We look for the strain along [100] under uniaxial stress that brings the transverse strain of GaInSbAs (Pmm2) to 0.6 %, to within 0.1 %, with PBE calculations run in VASP 6.6.1. Calculations are limited to the settings -2.4, -1.2, +1.2 and +2.4 %.

We start at +1.2 % and obtain −0.3 %. The current result is too low. Because a crystal that is stretched in one direction usually shrinks across it, the step goes to −1.2 %. It gives 0.3 %.

A straight line through the last two results points to roughly −2.4 %. We take −2.4 %, the nearest setting available, and get 0.6 %. The result is close enough to 0.6 %, and the search ends here.